The task is to find which of 11 crystals that contain zinc has an effective hole mass of 0.570 mₑ, within 0.020 mₑ. The effective hole mass is calculated with mBJ in VASP, one candidate at a time. All crystal structures were first relaxed with a different method, namely PBE, and then used in these calculations. Previous calculations provide the band gap for all candidates. They are shown in the table that follows.

| candidate | structure | band gap (eV) |
|---|---|---|
| Mg3Zn4CdS8 | Pm | 3.7 |
| Zn6Hg2SeS7 | P3m1 | 2.0 |
| Zn5Te3Se2 | I-4m2 | 2.2 |
| ZnCd3Te4 | P-43m | 1.8 |
| MgZn6O7 | Imm2 | 2.7 |
| Mg2Zn2TeSe3 | Fmm2 | 2.8 |
| Mg3Zn2Cd3Se3S5 | Cm | 2.9 |
| Mg3Zn3Hg2Se4S4 | P1 | 2.2 |
| ZnCd2HgTe2Se2 | Pm | 1.1 |
| Zn3Cd4Te7 | Imm2 | 1.8 |
| Mg2ZnCdS4 | I-42m | 3.7 |

Among crystals that contain zinc, a larger band gap has mostly gone together with a larger effective hole mass in earlier results, and the search makes use of this.

The first candidate is Mg3Zn2Cd3Se3S5, whose effective hole mass comes out as 0.832 mₑ. This is too high, so the next candidate should have a smaller band gap: Mg3Zn3Hg2Se4S4, with a band gap of 2.2 eV. It gives 0.566 mₑ. Mg3Zn3Hg2Se4S4 meets the target with 0.566 mₑ, after two runs.